The maximum zone-centre phonon frequency without LO shift of crystals that contain boron: a targeted screening

This search looks among 10 crystals that contain boron for one whose maximum zone-centre phonon frequency without LO shift is 978 cm⁻¹ within 20 cm⁻¹, calculating candidates one by one with PET-OMat-S in UPET 0.3.1.

For each candidate, the mean atomic mass is already available, as shown in the following table.

| candidate | structure | mean atomic mass (u) |
|---|---|---|
| MnCoB2 | Amm2 | 33.87 |
| ScGe3B3 | R3m | 42.18 |
| La3Fe4Ru4B6 | Fmm2 | 65.25 |
| Ga6BSb4As3 | R3m | 81.50 |
| Rh2B | Pnnm | 72.21 |
| GaB3P4 | P-43m | 28.26 |
| AlBSbAs | Pmm2 | 58.62 |
| InB2PN2 | P3m1 | 32.57 |
| CoPtB2 | P2_1/m | 68.91 |
| In5B2As3P4 | R3m | 67.46 |

Earlier results for crystals that contain boron show that those with a higher mean atomic mass mostly have a lower maximum zone-centre phonon frequency without LO shift, and this guided the choice of candidates. The search starts with CoPtB2, for which the maximum zone-centre phonon frequency without LO shift is 765 cm⁻¹. Since the result lies below the target, we turn to a crystal with a lower mean atomic mass, namely ScGe3B3 (42.18 u), which yields 978 cm⁻¹. This is the crystal that was sought, and the search ends here.